**Finding the biaxial strain in the (001) plane that gives HfN (rock salt) a chosen density**

Runs with PET-OMat-S in UPET are used to find the biaxial strain in the (001) plane that brings the density of HfN (rock salt) to 13.825 g/cm³, within 0.020 g/cm³. Calculations are available only at -1.5, -1, -0.5 and 0 %.

At 0 %, the first run gives 13.719 g/cm³. -0.5 % comes next and gives 13.824 g/cm³. It was chosen because the value so far is too low and stretching a crystal usually lowers its density. This is within the tolerance, so the search ends after two runs.